The goal: among 9 crystals of space group R3m that contain chlorine, find a shear modulus of 11.4 GPa. Within 0.4 GPa is fine. The shear modulus comes from MACE-MPA-0, run in MACE, candidate by candidate.

Each candidate has a known formation energy from earlier calculations. They are listed below.

| candidate | formation energy (eV/atom) |
|---|---|
| Li3Ag2BrCl4 | -1.35 |
| SrCaBrCl3 | -2.45 |
| InAgAsCl | -0.38 |
| Mg2PCl | -0.88 |
| LiInAsCl | -0.92 |
| Y2Ni3AsCl | -0.62 |
| NaAuBrCl | -0.93 |
| Cu2BiCl | -0.08 |
| CsRbCl2O6 | -0.94 |

Earlier results for crystals of space group R3m that contain chlorine show a pattern. Those with a higher formation energy mostly have a higher shear modulus. We use that to pick the next candidate.

First candidate: SrCaBrCl3. Result: 9.3 GPa. Too low. So next we want a higher formation energy. That's CsRbCl2O6, at -0.94 eV/atom. It gives 6.5 GPa. The result for CsRbCl2O6 moved away from the target. That goes against the rule of thumb. So the formation energy isn't all that counts. We keep going. Being below the target, the result points to a higher formation energy. For Cu2BiCl (formation energy -0.08 eV/atom), the calculation gave 11.5 GPa. This crystal fits. The search ends here.